### Finding the biaxial strain in the (001) plane that gives MgZnO2 (P4/mmm) a chosen volume per atom

For MgZnO2 (P4/mmm) we are looking for the biaxial strain in the (001) plane that gives a volume per atom of 10.004 Å³, with a tolerance of 0.020 Å³. The calculations use PW91 in VASP. The list of possible settings is short: -1.2, 0, +1.2 and +2.4 %. Nothing outside that list can be run.

At -1.2 %, our first calculation comes out at 9.757 Å³. Here the physics tells us where to go: stretching a crystal usually gives it more volume. Our value is too low, so we step to +1.2 % and get 10.012 Å³. That is within the tolerance of the target, so the search ends here. Between the runs, we can interpolate: exactly 10.004 Å³ would come at about +1.12 %.